Question: which of 8 crystals with the fluorite structure has a maximum zone-centre phonon frequency without LO shift of 549.73 cm⁻¹, within 10.00 cm⁻¹? The maximum zone-centre phonon frequency without LO shift is calculated for one candidate at a time with SevenNet-0 in SevenNet 0.13.0.

From earlier calculations, the bulk modulus of each candidate is:

| candidate | bulk modulus (GPa) |
|---|---|
| NiSi2 | 148.81 |
| BaF2 | 62.27 |
| CoSi2 | 152.29 |
| HfO2 | 238.76 |
| CoRh2 | 150.98 |
| ZrO2 | 225.72 |
| CdF2 | 88.14 |
| CaF2 | 73.88 |

Within crystals with the fluorite structure, the bulk modulus and the maximum zone-centre phonon frequency without LO shift have tended to rise together: those with a higher bulk modulus mostly have a higher maximum zone-centre phonon frequency without LO shift. This informs the choice.

Starting with CoRh2 gives a maximum zone-centre phonon frequency without LO shift of 229.29 cm⁻¹.

With the result too low, the search moves to HfO2, whose bulk modulus is 238.76 GPa, a higher value. It yields 584.91 cm⁻¹.

A straight line through the last two results puts the target at a bulk modulus of about 230.08 GPa. Of the remaining candidates, ZrO2 comes nearest (225.72 GPa), and it gives 552.57 cm⁻¹.

The crystal meets the requirement, so no further candidates are checked. Total: three runs.